## Strain along [111] under uniaxial stress as a control on the volume per atom of MnNi (CsCl type)

For MnNi (CsCl type), the goal is a volume per atom of 11.42 Å³ within 0.01 Å³, and the strain along [111] under uniaxial stress that gives it is sought through MEAM calculations in LAMMPS. Only the settings -4.5, -3, -1.5 and 0 % were available for the runs.

With the setting at 0 %, the first result is 11.68 Å³.

The value so far is too high. Since stretching a crystal usually gives it more volume, the next setting is -3 %, which gives 11.51 Å³.

According to a straight line through the two latest runs, the target should be met near -4.6 %. The nearest setting, -4.5 %, gives 11.42 Å³.

With this value inside the tolerance, the search stops after three runs.